### Searching over the biaxial strain in the (110) plane for a wanted mean nearest-neighbour distance of BaTiO3 (cubic perovskite)

For BaTiO3 (cubic perovskite), we want to find the biaxial strain in the (110) plane at which the mean nearest-neighbour distance comes to 2.1364 Å, within 0.0030 Å. We answer this with calculations using PBE in Quantum ESPRESSO. To answer this, we work with a short list of settings: -3, -1.5, 0, +1.5 and +3 %. No other settings can be used for the runs.

To start, we run the calculation at 0 %. It gives 2.1803 Å. The value so far is too high. We know that stretching a crystal usually moves its atoms apart, so the next setting should lie on the side this points to. We try -1.5 %, which gives 2.1572 Å. A straight line through the last two runs reaches the target at about -2.9 %. The nearest setting available is -3 %, and it gives 2.1345 Å. This is within the tolerance, so we stop. In total the search needed three runs.